Finding the biaxial strain in the (010) plane that brings Ti3Cr3S (Cm) to a chosen density

We look for the biaxial strain in the (010) plane that brings the density of Ti3Cr3S (Cm) to 5.92 g/cm³, within 0.01 g/cm³, using LDA calculations in Quantum ESPRESSO. We can compute the crystal only at 0, +0.8, +1.6 and +2.4 %.

A first calculation at 0 % yields 5.97 g/cm³.

So far the result is too high, and physics points the way: stretching a crystal usually lowers its density. The search therefore tries +0.8 % and obtains 5.92 g/cm³. This one is within the tolerance, and the search finishes.